This entry records the search for the biaxial strain in the (001) plane at which the density of HfGeO4 (Cmmm) reaches 8.316 g/cm³, within 0.030 g/cm³. Each run is an LDA calculation performed in VASP 6.6.1. Calculations are available only at the following settings: -3, -1.5, 0, +1.5 and +3 %.

A first calculation at 0 % returns 8.157 g/cm³.

So far the result is too low. It is known that stretching a crystal usually lowers its density. The search therefore moves to -3 %, which yields 8.480 g/cm³.

A linear estimate based on the last two results places the target near -1.5 %. The closest setting that can be used is -1.5 %, and it yields 8.320 g/cm³.

The result is within the tolerance, so no further run is needed. In total, three runs were made.